Calculations with PBEsol, run in Quantum ESPRESSO, are used to find the biaxial strain in the (0001) plane that gives Li2TaNbO6 (R-3) a band gap of 2.84 eV within 0.01 eV. Calculations are possible at -1, 0, +1 and +2 % and at no other settings.

The initial run at 0 % gives a value of 2.86 eV.

Too high. With one run only, the direction is unclear, and a second run at +1 % is made. It yields 2.84 eV.

This is within the tolerance, and the search ends here.